This entry searches 11 crystals of space group P-4m2 that contain arsenic for a lattice parameter a of 4.5081 Å within 0.0300 Å. Each candidate is calculated in turn with PBE+D3(BJ) in CP2K. For every candidate the mean atomic mass is available beforehand:

| candidate | mean atomic mass (u) |
|---|---|
| In2SbAs | 106.58 |
| Al2SbAs | 62.66 |
| Al4As3P | 45.46 |
| B2SbAs | 54.58 |
| B2AsN | 27.64 |
| Al2AsP | 39.96 |
| Ga2AsP | 61.34 |
| CdSnAs2 | 95.24 |
| In4SbAsP2 | 89.74 |
| In2AsP | 83.88 |
| Ga2SbAs | 84.03 |

The candidates are crystals of space group P-4m2 that contain arsenic. Earlier results for crystals of space group P-4m2 that contain arsenic indicate that a higher mean atomic mass mostly comes with a larger lattice parameter a, and this guides which candidate is tried.

Starting with Al2AsP, the calculated lattice parameter a is 3.9342 Å. Below target, so a higher mean atomic mass is needed. Ga2SbAs, at 84.03 u, gives 4.1921 Å. Too low: the search moves to a higher mean atomic mass, choosing In2SbAs (106.58 u). The result is 4.4878 Å. This crystal is the one sought, and the search ends after three runs.